For TaNbCo3Cu3 (P-6m2), the biaxial strain in the (11-20) plane giving a volume per atom of 12.778 Å³ (within 0.030 Å³) is determined by a series of MACE-MPA-0 runs in MACE. No settings other than -1.2, 0, +1.2 and +2.4 % were considered in the runs.

A first run at +2.4 % gives 12.949 Å³. The result is too high, and stretching a crystal usually gives it more volume. The next setting is therefore 0 %, for which 12.592 Å³ is obtained. The target is estimated at about +1.3 % by a straight line through the last two points. A run at +1.2 %, the nearest available setting, gives 12.762 Å³. The target of 12.778 Å³ is met within the tolerance, and the search is stopped.